Selection of a crystal by electron affinity from films that contain aluminium

Target: an electron affinity of 3.38 eV, within 0.06 eV. Candidates: 13 films that contain aluminium. Method: PBEsol+D3 in SIESTA 5.4.2, one candidate per run. All calculations start from structures relaxed earlier with PBEsol.

Previous calculations provide the following band gap for the candidates.

| candidate | crystal structure | film | band gap (eV) |
|---|---|---|---|
| LiAlS2(11-20) | P3m1 | 7.5 Å | 2.63 |
| AlGaInSb3(100) | Imm2 | 8.9 Å | 0.70 |
| AlGa2As2P(11-20) | P3m1 | 4.0 Å | 1.78 |
| Al4GaP5(11-20) | R3m | 5.8 Å | 0.30 |
| AlB2N3(100) | I-4m2 | 6.8 Å | 1.40 |
| Al5As4P(010) | Cm | 8.0 Å | 1.10 |
| LiAlO2(001) | P4_12_12 | 4.7 Å | 3.54 |
| NaLiAl2Se4(110) | C222_1 | 13.2 Å | 2.47 |
| AlIn3P4(11-20) | P3m1 | 10.2 Å | 1.50 |
| GaAlN2(11-20) | P3m1 | 9.4 Å | 2.39 |
| Al2O3(11-20) | R-3c | 4.8 Å | 2.91 |
| Al3Ga2Sb4As(11-20) | R3m | 8.6 Å | 0.71 |
| AlGaAg2As2I2(100) | C2 | 15.3 Å | 0.57 |

For films that contain aluminium, earlier results link a larger band gap to a smaller electron affinity in most cases. Candidates are chosen with this in mind.

For AlIn3P4(11-20), the first candidate, the electron affinity is 3.77 eV.

Too high. A crystal with a larger band gap is chosen, GaAlN2(11-20) (2.39 eV), and gives 3.43 eV.

With this result inside the tolerance, the crystal is identified and the search is complete after two runs.